## Search over pressure for a target lattice parameter c in CaClF (P4/nmm)

Goal: a lattice parameter c of 6.569 Å (within 0.010 Å) for CaClF (P4/nmm), reached by changing the pressure. Calculations were done with PET-OMat-S+D3(BJ) in UPET. Calculations could be set up at 0, 2.5, 5 and 10 GPa and at no other settings.

We started at 10 GPa, which gave 6.462 Å.

Because pressure usually shortens the lattice parameters and the last result was too low, the next setting followed directly: 5 GPa. Its run gave 6.575 Å.

The value was within the tolerance, so we stopped after two runs.